This part of the report searches 13 crystals of space group P3m1 for one with a longitudinal speed of sound of 4.42 km/s, within 0.20 km/s, and the longitudinal speed of sound of each candidate is calculated in turn with MACE-MPA-0 in MACE 0.3.16.

The table below lists the known mean atomic mass of all the candidates.

<table>
<tr><th>candidate</th><th>mean atomic mass (u)</th></tr>
<tr><td>TiNbMo2N4</td><td>48.6</td></tr>
<tr><td>Al2Ga6As7P</td><td>64.2</td></tr>
<tr><td>Al2Ga3InSb6</td><td>92.4</td></tr>
<tr><td>ZrNb2WN4</td><td>64.6</td></tr>
<tr><td>LiGaS2</td><td>35.2</td></tr>
<tr><td>TaSi2C3</td><td>45.5</td></tr>
<tr><td>MgSiN2</td><td>20.1</td></tr>
<tr><td>BaGaGeH</td><td>70.2</td></tr>
<tr><td>AlIn3As3N</td><td>76.3</td></tr>
<tr><td>Mg3Cd5O8</td><td>47.7</td></tr>
<tr><td>V2Si3C5</td><td>24.6</td></tr>
<tr><td>CoCuSbAs</td><td>79.8</td></tr>
<tr><td>V2Ni6Si3Ge</td><td>50.9</td></tr>
</table>

For crystals of space group P3m1, earlier results indicate that a higher mean atomic mass usually goes together with a lower longitudinal speed of sound. This helped in deciding which candidate to try.

The first candidate is ZrNb2WN4, whose longitudinal speed of sound comes out as 6.93 km/s. Since the result is too high, I chose a crystal with a higher mean atomic mass next, namely Al2Ga3InSb6 (92.4 u), and it gives 4.00 km/s. From a linear estimate based on the last two results, the target lies at a mean atomic mass of about 88.4 u. I therefore chose CoCuSbAs, the nearest remaining candidate with 79.8 u, which gives 4.29 km/s. That is within the tolerance, which identifies this crystal as the one being searched for.